This study seeks the pressure that brings the lattice parameter a of CsGaO2 (Fd-3m) to 8.1261 Å, within 0.0200 Å, by means of PBEsol calculations with ABINIT 10.8.3. The available runs are restricted to settings of 0, 5, 10 and 15 GPa.

The first run, at 0 GPa, gives 8.3966 Å.

The value obtained so far is too high. Since pressure usually shortens the lattice parameters, the next run used 10 GPa, which gave 8.1395 Å. This value lies within the tolerance, and the search therefore ends after two runs.